We have 12 crystals that contain mercury and want the one with a Debye temperature of 157.6 K, allowing 5.0 K. The Debye temperature is calculated with Stillinger-Weber in LAMMPS for one candidate at a time.

Each candidate comes with a known mean atomic mass, shown in this table.

| candidate | mean atomic mass (u) |
|---|---|
| Hg3Te2S (P3m1) | 148.2 |
| Zn2HgTe3 (Imm2) | 119.0 |
| ZnCd2HgS4 (Pc) | 77.4 |
| Zn5HgSe3S3 (P3m1) | 71.7 |
| Zn3Hg2Se3S2 (R3m) | 89.8 |
| ZnCd2Hg3Te3Se3 (Cm) | 126.0 |
| Hg4TeSe3 (Pmm2) | 145.9 |
| Zn3HgTe4 (P-43m) | 113.4 |
| CdHgTeS (P3m1) | 118.2 |
| CdHg2Te2S (Imm2) | 133.5 |
| ZnCd4HgS6 (Cm) | 75.7 |
| Zn4HgS5 (I-4m2) | 62.2 |

Earlier results tell us something useful here: among crystals that contain mercury, the Debye temperature is mostly lower when the mean atomic mass is higher. The choice of candidates follows this trend. First we calculate Zn3Hg2Se3S2 and obtain 238.4 K. We need a lower result, which points to a higher mean atomic mass. ZnCd2Hg3Te3Se3, with 126.0 u, gives 184.4 K. The last two results, joined by a straight line, point to a mean atomic mass of about 144.0 u. Among those left, Hg4TeSe3 is closest at 145.9 u. It gives 156.8 K. The result is within the tolerance, and this crystal is the one the search was after.